Among 16 crystals of the Cu3Au type, which reaches a density of 14.19 g/cm³ to within 0.50 g/cm³? Calculations with VASP 6.6.1 at the PBE level, one crystal at a time, decide it.

Each candidate with its known mean atomic mass:

| candidate | mean atomic mass (u) |
|---|---|
| Tl3Pd | 179.9 |
| CsCu3 | 80.9 |
| ZnS3 | 40.4 |
| ScW3 | 149.1 |
| Zr3N | 71.9 |
| Ni3Ge | 62.2 |
| ZnMo3 | 88.3 |
| NiSi3 | 35.7 |
| Sc3H | 34.0 |
| TiPt3 | 158.3 |
| Ca3Tc | 54.3 |
| TiBr3 | 71.9 |
| In3Cl | 95.0 |
| CsOs3 | 175.9 |
| HfO3 | 56.6 |
| Nb3Si | 76.7 |

Earlier results for crystals of the Cu3Au type show that those with a higher mean atomic mass mostly have a higher density, which guides the choice. Starting with ZnS3, the density comes out as 3.96 g/cm³. Below the target, hence ScW3 next, whose mean atomic mass of 149.1 u is higher. Result: 14.26 g/cm³. This lies close enough to the target of 14.19 g/cm³, which makes this crystal the answer.